## Finding a crystal with a given band gap among crystals that contain tellurium

We search 11 crystals that contain tellurium for one with a band gap of 0.634 eV. A deviation of up to 0.090 eV is accepted. Each candidate is calculated in turn with PW91 in FLEUR. All structures had already been relaxed with PBEsol. This is a different method from the one used for the values. The following table gives one known value per candidate, the mean atomic mass.

| candidate | mean atomic mass (u) |
|---|---|
| BaLiTeF (P4/nmm) | 72.72 |
| Sn2Pb3Te3Se2 (Imm2) | 139.98 |
| Li2AlPTe (P4/mmm) | 39.89 |
| HgCdTe2 (R3m) | 142.05 |
| Eu2TeSe (P4/mmm) | 127.62 |
| Pb6TeSe2S3 (C2/m) | 135.41 |
| KNaTe (half-Heusler) | 63.23 |
| CaTe (rock salt) | 83.84 |
| CdTe (zinc blende) | 120.00 |
| Ge4SnTe5 (R3m) | 104.72 |
| Na2Sb2TeSe3 (Pm) | 81.75 |

For crystals that contain tellurium, earlier results link mean atomic mass and band gap. When the mean atomic mass is higher, the band gap is mostly smaller. This guides the search. The search begins with HgCdTe2, which gives 0.000 eV. This result is too low. A crystal with a lower mean atomic mass is tried next. That is CdTe, with a mean atomic mass of 120.00 u. It gives 0.696 eV. The result lies within the tolerance. So this is the crystal sought.